**Biaxial strain in the (001) plane as a control on the band gap of BaO2 (I4/mmm)**

We ask at which biaxial strain in the (001) plane the band gap of BaO2 (I4/mmm) reaches 2.15 eV, within 0.01 eV, and answer with PBEsol calculations in VASP 6.6.1. We treat the settings as a discrete list: -2.4, -1.2, 0, +1.2 and +2.4 %. A run at any value outside this list is not possible.

The first run, at 0 %, gives 2.10 eV.
That is too low, and one run does not show which way to go, so we try +2.4 %. It gives 2.01 eV.
We fit a straight line to the last two runs and read off about -1.3 %. The run at -1.2 %, nearest to that, gives 2.15 eV.
This result meets the target within the tolerance, and the search ends.